Using VASP 6.6.1 and PBE, the minimum direct gap of 11 films that contain selenium is calculated one candidate at a time until a value of 2.60 eV within 0.07 eV is found. The table below lists the mean nearest-neighbour distance of each candidate, taken from earlier calculations.

```
candidate           crystal structure    film  mean nearest-neighbour distance (Å)
Zn4BeSe5(100)                   I-4m2   7.9 Å                                2.365
Zn5Se4S(11-20)                    R3m   8.0 Å                                2.393
BaAg2SnSe4(001)                  I222  12.9 Å                                2.667
Zn2TeSe(11-20)                   P3m1   4.2 Å                                2.453
Zn3Be3Se2S4(010)                   Cm  11.2 Å                                2.159
ZnCdSe2(11-20)                   P3m1   4.2 Å                                2.457
Zn3Se2S(11-20)                   P3m1   4.0 Å                                2.338
MgCd3Te2Se2(11-20)               P3m1   4.5 Å                                2.644
Zn5Se2S3(11-20)                   R3m   3.9 Å                                2.295
MgPb2Te2Se(110)                  I4mm   9.4 Å                                2.917
Cd2SeS(11-20)                    R-3m   4.0 Å                                2.539
```

Among films that contain selenium, a larger mean nearest-neighbour distance has mostly gone with a smaller minimum direct gap in earlier results. The choice of candidate is guided by this.

The search starts with Zn5Se4S(11-20), which gives 1.94 eV. With the result too low, Zn3Be3Se2S4(010) is calculated next, as its mean nearest-neighbour distance of 2.159 Å is smaller. The value obtained is 2.93 eV. A straight line through the last two results puts the target at a mean nearest-neighbour distance of about 2.237 Å. Of the remaining candidates, Zn5Se2S3(11-20) comes nearest (2.295 Å) and gives 2.78 eV. As the last value lies above the target, Zn3Se2S(11-20), with a larger mean nearest-neighbour distance of 2.338 Å, follows. It yields 2.54 eV. The search is concluded after four runs. The candidate Zn3Se2S(11-20) gives 2.54 eV, which meets the target of 2.60 eV.